A search over the biaxial strain in the (100) plane for a wanted in-plane stress of Ta2NbMoC4 (C2/m)

The question here is which biaxial strain in the (100) plane gives Ta2NbMoC4 (C2/m) an in-plane stress of -4.4 GPa, to within 0.9 GPa. Calculations with PBEsol, run in VASP, are used to answer it. We can perform runs at -1.5, -0.75, +0.75 and +1.5 %, but at no other settings.

A first calculation at +1.5 % returns 8.7 GPa.

Because more stretching needs more tensile stress, a result that is too high tells us which side to search next. The protocol takes -0.75 % and obtains -4.6 GPa.

That is within the tolerance, and no further run is needed.

If the runs are interpolated, the setting for exactly -4.4 GPa comes out at roughly -0.716 %.